This page records a search among 11 films that contain zinc for a band gap of 2.982 eV, with a tolerance of 0.100 eV. Each candidate is calculated in turn with PBEsol in Quantum ESPRESSO. We already have the mean nearest-neighbour distances of all the candidates from earlier work:

```
candidate         crystal structure                     film  mean nearest-neighbour distance (Å)
ZnO(001)                  rock salt                   19.2 Å                               2.1272
TiZn2Pd(110)                 P4/mmm                    8.5 Å                               2.5947
Zn2PdPt(110)                   Pmmm                    8.7 Å                               2.5943
LiZnPS4(100)                    I-4                    8.6 Å                               2.1193
Zn5Te3Se2(11-20)                R3m                    4.2 Å                               2.4657
ZnHgO2(11-20)                  P3m1                    5.0 Å                               1.9057
Mn2ZnNi(110)                 P4/mmm                    6.1 Å                               2.4625
TiZnO3(11-20)                   R-3                    7.6 Å                               1.8809
Zn2TeSe(11-20)                  R3m                    4.1 Å                               2.4229
Ti3ZnFe2(110)                     –  12 Å, Zn at the surface                               2.5137
SrZnCuGe2(100)                I-4m2                    4.2 Å                               2.5836
```

Among films that contain zinc, a larger mean nearest-neighbour distance has mostly gone with a smaller band gap in earlier results. We use this to choose the next candidate. A first calculation, for Zn5Te3Se2(11-20), yields a band gap of 2.383 eV. Too low, then, so we look for a smaller mean nearest-neighbour distance and pick Zn2TeSe(11-20) (2.4229 Å). The result is 2.403 eV. The result is too low. Choosing a smaller mean nearest-neighbour distance, we take ZnO(001), whose mean nearest-neighbour distance is 2.1272 Å, and get 0.826 eV. Contrary to the rule of thumb, ZnO(001) takes us further from the target. The mean nearest-neighbour distance evidently does not decide everything, and we carry on. Since the value is too low, a crystal with a smaller mean nearest-neighbour distance comes next. That is TiZnO3(11-20), at 1.8809 Å, and it yields 2.986 eV. This is the crystal in question, found after four runs.